Calculations with LDA in VASP locate the strain along [110] under uniaxial stress at which the volume per atom of TiZn3 (Cu3Au type) comes to 13.81 Å³, accepting a deviation of 0.01 Å³. We compute this quantity only at -1, 0, +1 and +2 %.

At 0 %, the calculation yields 13.83 Å³.

So far the value is too high. The known trend that stretching a crystal usually gives it more volume points toward -1 %, and the run there produces 13.80 Å³.

This run satisfies the tolerance and completes the search.